## Adjusting pressure to reach a target lattice parameter a for MgZrTiO5 (Cmc2_1)

Using r2SCAN in the unnamed code, I search for the pressure that gives MgZrTiO5 (Cmc2_1) a lattice parameter a of 3.8588 Å, with a tolerance of 0.0020 Å. Calculations can be run at 0, 2, 4 and 8 GPa, but not at values in between or beyond these.

My first run is at 0 GPa and gives 3.8723 Å. The value so far is too high. Since pressure usually shortens the lattice parameters, I moved to 4 GPa, which gave 3.8470 Å. Drawing a straight line through the last two points, I expect the target at about 2.1 GPa. The run at 2 GPa, the nearest setting, gives 3.8599 Å. The value is within the tolerance, which completes the search in three runs.